## Finding a crystal with a set mean nearest-neighbour distance among crystals that contain tungsten

Among 10 crystals that contain tungsten, which reaches a mean nearest-neighbour distance of 2.28 Å to within 0.02 Å? SIESTA 5.4.2 calculations with PBE, one candidate at a time, will tell. Already available for every candidate is its mean atomic mass:

| candidate | structure | mean atomic mass (u) |
|---|---|---|
| AlW6Si | Pm-3 | 144.76 |
| CuW | P4/nmm | 123.69 |
| NbVWSi6 | P2 | 55.13 |
| LiWO3 | cubic perovskite | 47.76 |
| Nb2WMoO8 | Cmm2 | 49.47 |
| HfWS8 | P422 | 61.88 |
| TiW7 | P2/m | 166.84 |
| TiWSi4 | Cmme | 57.34 |
| W3P2C | R32 | 104.25 |
| Al3W2 | I4/mmm | 89.73 |

Earlier results for crystals that contain tungsten show that those with a higher mean atomic mass mostly have a larger mean nearest-neighbour distance. This guides the choice of candidates.

The first candidate is W3P2C, with a mean nearest-neighbour distance of 2.36 Å. Since that is too high, Al3W2, with a lower mean atomic mass of 89.73 u, is next. Result: 2.67 Å. With Al3W2 the result moved the wrong way, which shows that the mean atomic mass does not account for everything. Since that is too high, LiWO3, with a lower mean atomic mass of 47.76 u, is next. Result: 2.11 Å. A straight line through the last two results gives a target mean atomic mass of about 60.50 u. HfWS8, at 61.88 u, is the closest one left and yields 2.29 Å. HfWS8 reaches 2.29 Å, close enough to 2.28 Å, and the search ends after four runs.